A search over share of Si replaced by Ge for a chosen lattice parameter a of MnFe2Si (Heusler)

To find the share of Si replaced by Ge at which MnFe2Si (Heusler) had a lattice parameter a of 5.541 Å, within 0.006 Å, a series of PBEsol calculations was run in VASP. The calculations were restricted to the settings 0, 33.3, 66.7 and 100 %, and no other values were accessible.

The search began at 100 %, which gave 5.616 Å. At the outermost setting the value was too high. This left the settings on one side only, and of these 33.3 % was taken next. It gave 5.553 Å. Continuing in the same direction as the last step, a run at 0 % gave 5.522 Å. The target of 5.541 Å lay between the results for 0 % and 33.3 %, which were neighbouring settings, but neither result was within the tolerance. The closer of the two was 33.3 %, with 5.553 Å. A straight line between the two results reached the target at about 20 %.